# Matching a wanted transverse speed of sound within crystals of space group P6_3/mmc

MACE-MPA-0 calculations in MACE, one candidate at a time, seek a transverse speed of sound of 3.9 km/s (within 0.1 km/s) among 12 crystals of space group P6_3/mmc. The mean nearest-neighbour distance of each candidate is known from earlier calculations:

| candidate | mean nearest-neighbour distance (Å) |
|---|---|
| Li2AgP | 2.52 |
| Hf2RuC | 2.40 |
| Ti2RuC | 2.25 |
| LaZnPt2 | 2.78 |
| ZrInNi2 | 2.60 |
| RbGaTe2 | 3.08 |
| Mg3Sn | 3.16 |
| Si | 2.37 |
| Ta2Al3C4 | 2.04 |
| SrLiSn | 3.13 |
| Zr2RuC | 2.43 |
| Nb3AlC2 | 2.31 |

Earlier results for crystals of space group P6_3/mmc show that a larger mean nearest-neighbour distance mostly goes with a lower transverse speed of sound. This guides the choice among the candidates. The first candidate is Li2AgP, with a transverse speed of sound of 2.5 km/s. Too low, hence a smaller mean nearest-neighbour distance. Ti2RuC, at 2.25 Å, gives 2.7 km/s. Too low. Next is Ta2Al3C4, whose mean nearest-neighbour distance is smaller at 2.04 Å, giving 3.9 km/s. This crystal meets the target 3.9 km/s within the tolerance and ends the search after three runs.